We look for the biaxial strain in the (10-10) plane that brings the volume per atom of AlNiCu (P3m1) to 12.20 Å³, within 0.02 Å³, using PET-OMAD-S calculations in UPET. Each candidate setting must come from this list: 0, +1.2, +2.4 and +3.6 %.

The first run, at 0 %, gives 12.05 Å³. So far the result is too low, and physics points the way: stretching a crystal usually gives it more volume. The search therefore tries +1.2 % and obtains 12.21 Å³. This result lies close enough to the target of 12.20 Å³, and the search ends after two runs. Interpolating between the runs, exactly 12.20 Å³ would fall at about +1.12 %.